Sought: the biaxial strain in the (100) plane at which Sr2I2O (Ibam) has a mean nearest-neighbour distance of 2.823 Å, within 0.001 Å. Calculations with PBE in CP2K. Calculations can be run at -0.5, 0, +0.5 and +1 % and at no other settings.

Starting at 0 %, the result is 2.810 Å. It is known that stretching a crystal usually moves its atoms apart. With the value too low, this favours +0.5 %, which gives 2.816 Å.

The last two runs, joined by a straight line, put the target near +1.08 %. At +1 %, the closest setting available: 2.823 Å. The search is complete after three runs, as this result lies within tolerance.